Finding the uniaxial strain along z at which YN (rock salt) reaches a target volume per atom

The question here is at which uniaxial strain along z the volume per atom of YN (rock salt) reaches 14.52 Å³, within 0.03 Å³. Calculations with PBEsol in the unnamed plane-wave code are used to answer it. Only the settings -3, -2, -1.5, -0.5, 0, +0.5, +1, +1.5, +2, +2.5 and +3 % were available for the runs.

At −2 %, the first run yields 14.03 Å³. It is known that stretching a crystal usually gives it more volume. With the present value too low, the next run therefore uses −1.5 %, which yields 14.10 Å³.

Drawing a straight line through the last two results puts the target at about +1.50 %, so the next run is at +1.5 %, the nearest setting available. It gives 14.53 Å³. The tolerance is satisfied at this point, which concludes the search.